## Screening crystals that contain nitrogen for a target band gap

The question here is which of 13 crystals that contain nitrogen has a band gap of 0.60 eV, to within 0.10 eV. I calculated the band gap of the candidates one after another with PBE, using GPAW 26.7.0. The crystal structures were relaxed beforehand with r2SCAN. The table below gives the known mean atomic mass of every candidate.

| candidate | mean atomic mass (u) |
|---|---|
| YAlN2 (P4/nmm) | 36.0 |
| ScAlBN3 (P-3m1) | 20.8 |
| Si5PbN8 (R-3m) | 32.8 |
| NbN (WC type) | 53.5 |
| WMoN (I-4m2) | 97.9 |
| Nb5MoN6 (P-6m2) | 53.7 |
| HfMoN2 (P-6m2) | 75.6 |
| AlGa2N3 (Imm2) | 34.7 |
| Ta2Nb3N5 (Immm) | 71.1 |
| Y2Sc2InN5 (Immm) | 45.3 |
| WMo3N4 (P-3m1) | 66.0 |
| GaB2PN2 (P3m1) | 25.1 |
| Si5GeN8 (Cc) | 23.2 |

I chose candidates using a trend seen in earlier results for crystals that contain nitrogen: those with a higher mean atomic mass mostly have a smaller band gap.

I started the search with Nb5MoN6, whose band gap came out as 0.00 eV. This is too low, so I turned to a crystal with a lower mean atomic mass: Y2Sc2InN5, whose mean atomic mass is 45.3 u. It gave 0.64 eV. The crystal thus meets the criterion, and the search was complete after two runs.